Which of 8 crystals of space group C2/c has a minimum direct gap of 3.95 eV, within 0.10 eV? We calculate the minimum direct gap one candidate at a time with PBE in VASP.

The following table gives the volume per atom of the candidates, taken from earlier calculations.

```
candidate  volume per atom (Å³)
LiTaO3                    12.40
Ag2PdP2O7                 14.44
PdP2                      17.10
Rb3GaP2                   42.14
Li2ZrO3                   10.36
ZrMo2O8                   13.51
Bi2Se3O10                 16.00
Ga2Ge2O7                  12.59
```

We choose candidates using a trend from earlier results for crystals of space group C2/c: where the volume per atom is larger, the minimum direct gap is mostly smaller. We start with Bi2Se3O10, which gives 3.33 eV. We need a higher result, so we take Li2ZrO3, with a smaller volume per atom of 10.36 Å³. The calculation gives 3.92 eV. Li2ZrO3 gives 3.92 eV and so meets the target of 3.95 eV.